# Finding a target density among crystals with the wurtzite structure

This section records a search among 12 crystals with the wurtzite structure for one with a density of 4.12 g/cm³, within 0.10 g/cm³. Each candidate was calculated in turn with MACE-MPA-0+D3(BJ) in MACE.

For all candidates, the mean atomic mass was known beforehand. It is listed here.

| candidate | mean atomic mass (u) |
|---|---|
| CdO | 64 |
| AlP | 29 |
| CdSe | 96 |
| InAs | 95 |
| AgH | 54 |
| AgI | 117 |
| AlSb | 74 |
| CuCl | 49 |
| GaP | 50 |
| CdTe | 120 |
| BN | 12 |
| GaAs | 72 |

I relied on a trend seen in earlier results for crystals with the wurtzite structure: where the mean atomic mass is higher, the density is mostly higher as well. The first candidate is AgH, and its density comes out as 8.26 g/cm³. The result lies above the target, so the next candidate was BN, with a lower mean atomic mass of 12 u. Its result is 3.57 g/cm³. A straight line through the last two results puts the target at a mean atomic mass of about 17 u. Of the remaining candidates, AlP comes closest (29 u), and it gives 2.38 g/cm³. The result for AlP moved away from the target, against the rule of thumb, so the mean atomic mass is not all that counts. I continue the search. Since the result is too low, the next candidate has a higher mean atomic mass. I chose GaP (50 u), which gives 4.11 g/cm³. So this is the crystal that the search was meant to find, reached after four runs.